# YCu (CsCl type): the pressure that gives a wanted change in volume per atom

At which pressure does the change in volume per atom of YCu (CsCl type) reach -2.6 %, within 0.2 %? Calculations with SevenNet-0 in SevenNet answer this. No setting other than 1, 2, 3 and 4 GPa can be run.

The first run, at 1 GPa, gives -1.3 %. With the first run at an extreme setting and its value too high, the search can only continue to one side. 3 GPa gives -3.7 %. A linear estimate from the last two runs puts the target at about 2.1 GPa, so we run the closest setting, 2 GPa, and get -2.5 %. The result is within tolerance, which ends the search after three runs.